### Matching a required quasiparticle mass enhancement within crystals of space group P-6m2 that contain nitrogen

I want to find which of the 16 crystals of space group P-6m2 that contain nitrogen reaches a quasiparticle mass enhancement of 1.023, within 0.009. To answer this I calculate one candidate at a time with PBEsol+DMFT in w2dynamics. The geometries come from an earlier relaxation with r2SCAN. The calculations assume a paramagnet at 600 K.

Earlier calculations give the maximum lasting d-shell moment for each candidate, as follows.

```
candidate  max. lasting moment of a d shell (μB)
Ta3MoN4                                      0.1
Mg2CrMoN4                                    0.2
ZrMoN2                                       0.1
Ti2Ta2VN5                                    0.2
ZrTiN2                                       0.1
ZrNbN2                                       0.0
Ti2W3N5                                      0.0
VMoN2                                        0.1
Ta7NbN8                                      0.0
TaMoN2                                       0.1
V2W3N5                                       0.2
W3MoN4                                       0.1
Zr2Ta2VN5                                    0.1
WMo3N4                                       0.1
Nb4AlSiN2                                    0.1
W2Mo3N5                                      0.1
```

For crystals of space group P-6m2 that contain nitrogen, earlier results link a larger maximum lasting d-shell moment to a larger quasiparticle mass enhancement in most cases. That guided which candidate I took.

I began with VMoN2. Its quasiparticle mass enhancement comes out as 1.186. That is too high, so the next candidate should have a smaller maximum lasting d-shell moment. I chose ZrNbN2, whose maximum lasting d-shell moment is 0.0 μB. It gives 1.022. That matches the target of 1.023, and the search ends after two runs.